### Search of crystals that contain gallium for a given minimum optical phonon frequency

PET-OMat-S calculations in UPET, one candidate at a time, seek a minimum optical phonon frequency of 39 cm⁻¹ (within 3 cm⁻¹) among 15 crystals that contain gallium.

Earlier calculations give the following values of bulk modulus for the candidates:

```
candidate           bulk modulus (GPa)
Al2Ga4As5P (Cm)                  64.36
GaInN2 (P3m1)                   136.71
AlGaInAs3 (Pmm2)                 56.91
NaGaSe2 (I-42d)                  27.33
GaIn2TlSb4 (Pm)                  36.88
Ga2Fe9Si (I4/mmm)               127.74
TiGa2InSb4 (Pmm2)                40.96
Ga5As2P3 (Cm)                    68.19
LaZn2GaAs (P4/nmm)               67.23
GaIn5P6 (Pm)                     60.63
GaFe6Si (R-3m)                  164.15
Ga2RhRu (P4/mmm)                189.32
AlGa3In2N6 (Cm)                 149.25
AlGaIn2Sb4 (P3m1)                40.06
ZrHfGa6 (I4mm)                   92.58
```

Earlier results for crystals that contain gallium show that a higher bulk modulus mostly goes with a higher minimum optical phonon frequency. This guides the choice among the candidates.

Starting with GaIn5P6 gives 48 cm⁻¹. This is too high, so a crystal with a lower bulk modulus comes next: AlGaIn2Sb4, with 40.06 GPa. It gives 26 cm⁻¹. A straight line through the last two points calls for a bulk modulus of about 52.22 GPa. AlGaInAs3, whose bulk modulus is 56.91 GPa, comes nearest and gives 41 cm⁻¹. With the result inside the tolerance of the target, this crystal is the one sought. The search took three runs.